**Searching films that contain zirconium for a chosen density of states near the Fermi level**

Among 12 films that contain zirconium, we look for a density of states near the Fermi level of 1.146 states/eV per atom, within 0.030 states/eV per atom. Calculations with r2SCAN in the unnamed code handle one candidate at a time. The mean nearest-neighbour distance of every candidate is known from previous calculations. Here they are.

```
candidate,crystal structure,film,mean nearest-neighbour distance (Å)
Zr6GeBi2(10-10),P-62m,13.2 Å,2.8484
ZrHfN2(010),C2/m,7.9 Å,2.1609
ZrTa2N3(10-10),P-62m,4.6 Å,1.9905
ZrTiNbN3(010),Imm2,4.4 Å,2.1445
Zr4AgAu(110),P4/mmm,6.9 Å,2.9163
Zr2AlC(10-10),P6_3/mmc,11.4 Å,2.4065
ZrMoN2(11-20),P-6m2,7.4 Å,2.1048
ZrHfTi2Si4(100),–,"10 Å, Hf at the surface",2.5511
ZrWC2(11-20),P-6m2,9.3 Å,2.1365
ZrRu(110),CsCl type,13.7 Å,2.7563
Zr4S3N(10-10),–,"12 Å, N at the surface",2.4787
ZrHfC2(110),P4/mmm,7.0 Å,2.2741
```

In earlier results for films that contain zirconium, those with a larger mean nearest-neighbour distance mostly had a higher density of states near the Fermi level. This rule shapes which candidate comes next.

The first calculation is for ZrWC2(11-20). It yields 0.427 states/eV per atom. The result falls short. We turn to a crystal with a larger mean nearest-neighbour distance: ZrRu(110), at 2.7563 Å. Its result is 0.571 states/eV per atom. This is below the target. A candidate with a larger mean nearest-neighbour distance should help, and Zr4AgAu(110) has one, at 2.9163 Å. Its result is 1.460 states/eV per atom. A linear estimate from the last two results points to a mean nearest-neighbour distance near 2.8598 Å. The closest remaining candidate is Zr6GeBi2(10-10), with 2.8484 Å. Its result is 0.796 states/eV per atom. What the search needed was a crystal with a mean nearest-neighbour distance between 2.8484 Å and 2.9163 Å. Both the results so far and the rule guiding the search point to that range. Among the candidates not yet tried, none lies inside it. Zr4AgAu(110) came nearest, with 1.460 states/eV per atom.